Which of 12 crystals that contain aluminium has a maximum zone-centre phonon frequency without LO shift of 315.8 cm⁻¹, within 20.0 cm⁻¹? The maximum zone-centre phonon frequency without LO shift is determined for one candidate at a time with the unnamed code using r2SCAN.

The volume per atom of each candidate is known from earlier calculations and is listed in the following table.

\begin{tabular}{lrr}
\hline
candidate & structure & volume per atom (Å³) \\
\hline
AlGa3In2N6 & P3m1 & 12.6 \\
TaAlO4 & Pbcn & 10.0 \\
Al3Pt2 & P-3m1 & 15.9 \\
AlTlCu2SeS3 & P1 & 21.0 \\
YAlO3 & cubic perovskite & 10.0 \\
Ti2AlCuO6 & R3 & 9.8 \\
LuYAl2O6 & I-42m & 9.9 \\
NaAlTe2 & I-42d & 33.9 \\
Al2GaInP4 & P-4m2 & 21.7 \\
InAlN2 & Cm & 12.8 \\
Sc4AlInN6 & C2/m & 11.1 \\
Sc3AlN4 & Cmmm & 10.7 \\
\hline
\end{tabular}

Among crystals that contain aluminium, earlier results indicate that a larger volume per atom mostly goes together with a lower maximum zone-centre phonon frequency without LO shift, which served as a guide in selecting the next candidate. The first candidate is InAlN2, whose maximum zone-centre phonon frequency without LO shift comes out as 713.8 cm⁻¹. As the result exceeds the target, the search turns to a crystal with a larger volume per atom, namely NaAlTe2 (33.9 Å³), and obtains 329.7 cm⁻¹. The crystal thus satisfies the requirement, and the search concluded after two runs.